For Ba2ZrSnO6 (P4/mmm), the strain along [110] under uniaxial stress is to be found at which the transverse strain equals −0.228 % to within 0.050 %. The question is answered by calculations with PBEsol, using VASP. No settings other than -2, -1, +1 and +2 % were considered in the calculations.

The value obtained in the first run, at −1 %, is 0.234 %. The next run used +2 %, which gave −0.443 %. This setting was chosen on the side indicated by physics, since a crystal that is stretched in one direction usually shrinks across it and the preceding value was too high.

A straight line through the last two runs reaches the target at about +1.0 %. The nearest available setting is +1 %, which gives −0.226 %. This value lies within the tolerance, so the search was concluded after three runs.